Here the strain along [1-100] under uniaxial stress is varied until the mean nearest-neighbour distance of Si2Ge3Sn7 (P3m1) comes to 2.5833 Å, allowing 0.0005 Å either way. Each run is a GFN1-xTB calculation in tblite. The set of settings is fixed at -2.4, -1.6, -0.8 and 0 %, and runs outside that set are not possible.

A first run at -1.6 % comes out at 2.5868 Å. The value so far is too high. Since stretching a crystal usually moves its atoms apart, the next setting to try is -2.4 %, which gives 2.5833 Å. That counts as a match for the target, and the search is finished after two runs.